Goal: which of 13 crystals of space group P2/m has a maximum atomic spin moment of 1.5 μB, within 0.1 μB? Maximum atomic spin moment calculated one candidate at a time, with LDA in SIESTA. Before these runs, all structures were relaxed with PBEsol. Known from earlier runs: the density of states near the Fermi level of each candidate. See the table.

```json
[
  {"candidate": "MnFeCo3Pd3", "DOS within 0.2 eV of the Fermi level (states/eV per atom)": 1.023},
  {"candidate": "Mn3Ni2Pd", "DOS within 0.2 eV of the Fermi level (states/eV per atom)": 0.677},
  {"candidate": "Fe3CoNiPt3", "DOS within 0.2 eV of the Fermi level (states/eV per atom)": 0.807},
  {"candidate": "MnFe2Ni3", "DOS within 0.2 eV of the Fermi level (states/eV per atom)": 1.064},
  {"candidate": "MnGaSe2Br", "DOS within 0.2 eV of the Fermi level (states/eV per atom)": 0.268},
  {"candidate": "MnFePd3Pt3", "DOS within 0.2 eV of the Fermi level (states/eV per atom)": 0.794},
  {"candidate": "CoNiPd2O4", "DOS within 0.2 eV of the Fermi level (states/eV per atom)": 0.619},
  {"candidate": "MnFeNi3Pd3", "DOS within 0.2 eV of the Fermi level (states/eV per atom)": 0.722},
  {"candidate": "Fe3NiPt3Ir", "DOS within 0.2 eV of the Fermi level (states/eV per atom)": 0.820},
  {"candidate": "Co5Ni", "DOS within 0.2 eV of the Fermi level (states/eV per atom)": 1.147},
  {"candidate": "CoRh", "DOS within 0.2 eV of the Fermi level (states/eV per atom)": 1.625},
  {"candidate": "MnFe3NiPt3", "DOS within 0.2 eV of the Fermi level (states/eV per atom)": 0.834},
  {"candidate": "Ni7Pd", "DOS within 0.2 eV of the Fermi level (states/eV per atom)": 1.697}
]
```

For crystals of space group P2/m, a higher density of states near the Fermi level mostly goes with a smaller maximum atomic spin moment. That is from earlier results. We use it to pick the next candidate.

First candidate: Fe3NiPt3Ir. Maximum atomic spin moment: 2.9 μB. Over target, so higher density of states near the Fermi level next. Candidate MnFe2Ni3, density of states near the Fermi level 1.064 states/eV per atom. Result: 2.4 μB. From the last two results, a straight line points to a density of states near the Fermi level of about 1.503 states/eV per atom. Ran CoRh (1.625 states/eV per atom): 1.5 μB. This crystal is the one we wanted. Search done after three runs.